Here the task is to find which biaxial strain in the (001) plane gives TiNbGa2 (Pmmm) a volume per atom of 14.968 Å³, within 0.020 Å³, and LDA calculations in VASP 6.6.1 do the work. Now, runs can be done at -2.25, -1.5, -0.75 and 0 %, but not at any other setting.

The first run is at 0 %, and it comes out at 15.119 Å³. What we have so far is too high. Physics helps here: stretching a crystal usually gives it more volume. Following that, the next setting is -1.5 %, and it gives 14.843 Å³.

The linear estimate from the last two runs is about -0.82 %. We take -0.75 %, as close as we can get, which gives 14.976 Å³. That does it: at -0.75 % we get 14.976 Å³, which meets the target of 14.968 Å³, after three runs.